Which of 12 crystals that contain zinc has a bulk modulus of 106 GPa, within 5 GPa? We calculate the bulk modulus with PBEsol in the unnamed code, one candidate at a time.

The mean nearest-neighbour distance of each candidate is known from earlier calculations and appears below.

| candidate | structure | mean nearest-neighbour distance (Å) |
|---|---|---|
| MgZnCd2S4 | Pm | 2.406 |
| Mg3Zn2CdSe3S3 | P31m | 2.410 |
| Zn3CdO4 | Amm2 | 1.977 |
| Mg5ZnSe6 | P4/mmm | 2.684 |
| Zn3Cd3Se2S4 | P3m1 | 2.416 |
| Zn3CdTe3Se | P3m1 | 2.604 |
| NaZnAs | P4/nmm | 2.726 |
| MgZn5Te6 | Pmm2 | 2.639 |
| ZnF2 | Pbcn | 1.998 |
| TiZnN2 | P3m1 | 1.971 |
| Y3ZnN | Pm-3m | 2.552 |
| Ti2ZnCdO6 | R3 | 1.921 |

Earlier results for crystals that contain zinc show a trend: as the mean nearest-neighbour distance grows, the bulk modulus mostly falls. This trend steers the choice of the next candidate. The first candidate is MgZnCd2S4, with a bulk modulus of 63 GPa. Since the value is too low, we choose Zn3CdO4, whose mean nearest-neighbour distance is smaller at 1.977 Å. Its result is 120 GPa. The last two results, joined by a straight line, call for a mean nearest-neighbour distance near 2.082 Å. Among the candidates left, ZnF2 at 1.998 Å comes nearest and gives 104 GPa. That is within the tolerance, so this crystal is the one sought. The search stops here.